The goal is a minimum direct gap of 1.9 eV, within 0.1 eV. We test 13 crystals that contain selenium one by one, using BLYP+D3(BJ) in SIESTA. The known mean atomic masses of the candidates are as follows.

\begin{tabular}{lrr}
\hline
candidate & structure & mean atomic mass (u) \\
\hline
Zn3TeSeS & Imm2 & 72 \\
Cd3TeSeS & Imm2 & 96 \\
ZnSe & zinc blende & 72 \\
CdSe & zinc blende & 96 \\
Ga2SeS & P6\_3mc & 63 \\
AlSe & P6\_3mc & 53 \\
Mg2Pb3SeS4 & Imm2 & 88 \\
Mg3TeSeS & Imm2 & 52 \\
Zn5TeSe4 & I-4m2 & 77 \\
In2SeS & R3m & 85 \\
Ga4Se3S & R3m & 68 \\
Mg2ZnCdSe4 & P3m1 & 68 \\
CdSe & wurtzite & 96 \\
\hline
\end{tabular}

For crystals that contain selenium, mean atomic mass and minimum direct gap mostly move in opposite directions in earlier results. A higher mean atomic mass therefore suggests a smaller minimum direct gap. We start with Mg2ZnCdSe4. It gives 1.4 eV. Below the target, the search moves to a lower mean atomic mass and takes AlSe (53 u). This gives 1.9 eV. This crystal is the one sought, and the search stops.